Calculations with PET-MAD-S 1.6 in UPET 0.3.1 are used to find the biaxial strain in the (100) plane at which BaPd2SeC (P4mm) has a volume per atom of 19.926 Å³, to within 0.020 Å³. At settings other than -1, 0, +1 and +2 %, no runs could be done.

Starting at 0 % gives a value of 19.884 Å³.

Up to this point the value was too low. It is known that stretching a crystal usually gives it more volume, so the search moved to +2 % and obtained 20.140 Å³.

The runs at 0 % and +2 % enclose the target, so we continue at +1 % in between. This gives 19.935 Å³.

This is within the tolerance, so the search ended after three runs.